# Selecting one of the crystals of two elements by its minimum direct gap

Which of 15 crystals of two elements has a minimum direct gap of 3.510 eV, within 0.200 eV? The minimum direct gap is calculated for one candidate at a time, with WC in Elk. All structures were first relaxed with r2SCAN. The values were then calculated on these structures.

The mean atomic mass is already available for each candidate. It is shown in the table.

```
candidate    structure  mean atomic mass (u)
SbO2              C2/c                  51.3
InP           P4_2/mnm                  72.9
ZnSe          wurtzite                  72.2
NaI          rock salt                  74.9
BaF2             P-62m                  58.4
NaF          rock salt                  21.0
CdS           wurtzite                  72.2
NaCl         rock salt                  29.2
PbTe          P6_3/mmc                 167.4
Cu2S             Pn-3m                  53.1
GaP        zinc blende                  50.3
ZrO2          P4_2/nmc                  41.1
SnO2          P4_2/nmc                  50.2
NaBr         rock salt                  51.4
SiO2            rutile                  20.0
```

Earlier results for crystals of two elements show that those with a higher mean atomic mass mostly have a smaller minimum direct gap. This trend guided the choice of candidates.

The search begins with NaBr, which gives 4.063 eV.

The result is above the target. So the next candidate has a higher mean atomic mass: BaF2, at 58.4 u. It gives 6.333 eV.

BaF2 does not follow the rule of thumb. Its result lies further from the target. Other factors besides the mean atomic mass play a part. The search continues. Because the value is above the target, we look for a higher mean atomic mass and take NaI (74.9 u). Its result is 3.546 eV.

This crystal is the one sought. The search needed three runs in total.